Ionisation energy across films that contain gallium: finding a suitable candidate

This search covers 12 films that contain gallium. The goal is an ionisation energy of 6.780 eV within 0.050 eV, and candidates are calculated one after another using PBEsol+D3 in GPAW 26.7.0. Structural relaxation was done separately, with r2SCAN, ahead of the calculations reported here. Earlier calculations give the following values of band gap for the candidates:

| candidate | crystal structure | film | band gap (eV) |
|---|---|---|---|
| GaAgO2(11-20) | R-3m | 9.0 Å | 0.686 |
| GaAgSe2(110) | I-42d | 4.2 Å | 2.270 |
| GaAlN2(010) | Cm | 7.9 Å | 2.225 |
| Ga2InSbAs2(100) | Imm2 | 6.3 Å | 0.243 |
| Al2GaAs3(11-20) | P3m1 | 6.0 Å | 0.340 |
| GaInP2(11-20) | P3m1 | 4.0 Å | 1.861 |
| Ga2O3(0001) | R-3c | 9.0 Å | 2.863 |
| Ga5As3P2(100) | Imm2 | 5.9 Å | 0.321 |
| AlGa4Sb5(100) | Imm2 | 4.3 Å | 1.048 |
| GaInS3(11-20) | R3c | 6.4 Å | 1.122 |
| AlGa4As4P(100) | Imm2 | 6.0 Å | 0.337 |
| Al2GaN3(11-20) | P-3m1 | 8.7 Å | 0.582 |

In earlier results for films that contain gallium, candidates with a larger band gap mostly showed a higher ionisation energy. That trend guides the selection here.

1. First up is GaInP2(11-20), with a calculated ionisation energy of 5.684 eV.
2. Too low. We move to a crystal with a larger band gap, namely Ga2O3(0001) (2.863 eV), which gives 6.748 eV.

This is close enough to the target, and the search among the candidates ends here after two runs.